For TiCu (Amm2), a mean nearest-neighbour distance of 2.588 Å is wanted, with a tolerance of 0.001 Å. The strain along [100] under uniaxial stress is changed from run to run, and the mean nearest-neighbour distance is calculated each time with PET-OMAD-S in UPET. For this question, the settings at which runs can be carried out are -3, -2, -1 and 0 %, and no others.

A value of 2.597 Å is found in the first run, which is made at 0 %. A value that is too high has been obtained. As stretching a crystal usually moves its atoms apart, the next run is made at −1 %. This run yields 2.592 Å. A straight line through the last two runs reaches the target at about −1.8 %. The nearest setting available is −2 %, where 2.588 Å is obtained. The difference from the target, 2.588 Å, is now within the tolerance, so the search can be ended.